**Strain along [001] under uniaxial stress required for a target density in Hf3TiNb2N6 (C2/m)**

Search over strain along [001] under uniaxial stress for Hf3TiNb2N6 (C2/m). Goal: density 10.61 g/cm³ ± 0.02 g/cm³. Each run uses r2SCAN in VASP. The available settings are limited to -3, -1.5, 0, +1.5 and +3 %.

At 0 % the result is 10.75 g/cm³. The value is too high. Since stretching a crystal usually lowers its density, the next setting is +1.5 %, which gives 10.68 g/cm³. By a linear estimate the target lies at about +3.0 %. The next run is at the nearest available setting, +3 %: 10.61 g/cm³. This meets the target of 10.61 g/cm³ within tolerance, so no further runs are needed.

Runs, in order of execution:

```
strain (%)  density (g/cm³)
0                     10.75
1.5                   10.68
3                     10.61
```